## Sheets that contain chlorine screened for a target electron affinity

The question addressed here is which of 11 sheets that contain chlorine reaches an electron affinity of 2.33 eV, with a tolerance of 0.10 eV. It is answered by calculating the electron affinity with r2SCAN+rVV10 in VASP, candidate by candidate. Relaxation of the crystal structures had been carried out beforehand with PBE+D3(BJ).

The following table lists the band gap of the candidates, taken from previous calculations.

| candidate | form | band gap (eV) |
|---|---|---|
| MgCl2 | single layer | 6.980 |
| InClO | 2 layers | 3.058 |
| LiBiCl4 | 2 layers | 3.253 |
| TiCl3 | 2 layers | 0.281 |
| CuCl | 4 layers | 2.528 |
| ZnCl2 | single layer | 5.286 |
| LiGaCl4 | 2 layers | 3.706 |
| HfNCl | single layer | 2.593 |
| VClO | single layer | 0.163 |
| ScCl3 | 4 layers | 4.196 |
| CdCl2 | parallel, Cl over a deeper Cl | 4.376 |

In earlier results for sheets that contain chlorine, those with a larger band gap have, for the most part, a smaller electron affinity. The selection of candidates takes this into account. Calculated first, TiCl3 gives an electron affinity of 5.29 eV. That is too high, so the next candidate has a larger band gap: ZnCl2, at 5.286 eV. It gives 2.90 eV. A straight line through the last two results puts the target at a band gap of about 6.480 eV. Among the remaining candidates, MgCl2 comes nearest, with 6.980 eV, and it gives 1.64 eV. After three runs, the search is closed without a result. The rule used to select candidates, taken together with the values already computed, places the required band gap between 5.286 eV and 6.980 eV. No untried candidate lies in this range. Of the crystals examined, ZnCl2 came nearest, with 2.90 eV.